One candidate at a time, PBE calculations in VASP give the density of 15 crystals of space group P6_3/mmc, until one reaches 8.70 g/cm³ within 0.50 g/cm³.

The table below gives the known mean atomic mass of every candidate.

| candidate | mean atomic mass (u) |
|---|---|
| In3As | 105 |
| Si3As | 40 |
| ZrHf2Ge2 | 119 |
| B2C | 11 |
| Mo2Si5 | 47 |
| Rh2Ir | 133 |
| Ta3N | 139 |
| Ni2Ge | 63 |
| LiBe3 | 8 |
| RbMgH2 | 28 |
| Mg2TiN2 | 25 |
| Cs3Ir | 148 |
| Ca3TlRh | 86 |
| Mg3Re | 65 |
| Si2B2C | 18 |

Among crystals of space group P6_3/mmc, a higher mean atomic mass has mostly gone with a higher density in earlier results, and the search uses this.

Starting with B2C, we obtain a density of 2.60 g/cm³. The result is below the target. We turn to Ca3TlRh, whose mean atomic mass is higher at 86 u, and obtain 4.69 g/cm³. To raise the result, we choose Ta3N, whose mean atomic mass of 139 u is higher. The calculation gives 14.86 g/cm³. The last two results, joined by a straight line, reach the target at a mean atomic mass of about 107 u. Next comes In3As, the closest left at 105 u, which gives 6.72 g/cm³. Based on a straight line through the last two values, the target lies at a mean atomic mass of approximately 113 u. The closest candidate not yet calculated is ZrHf2Ge2, at 119 u, and its result is 8.68 g/cm³. The search stops here, since this crystal meets the requirement. It took five runs.